The task is to find the biaxial strain in the (0001) plane at which GaAlP2 (P3m1) has a minimum direct gap of 1.680 eV, to within 0.030 eV. The calculations use PBE in VASP 6.6.1. The available settings are -2, -1, 0, +1 and +2 %, and no others can be used for a run.

We start at −2 % and obtain 1.787 eV. The first run used a setting at one end of the range, and its value came out too high. That leaves only settings on one side, so the next run uses −1 %, which gives 1.670 eV. That is within the tolerance, and the search ends here. Interpolated between the runs, exactly 1.680 eV corresponds to about −1.09 %.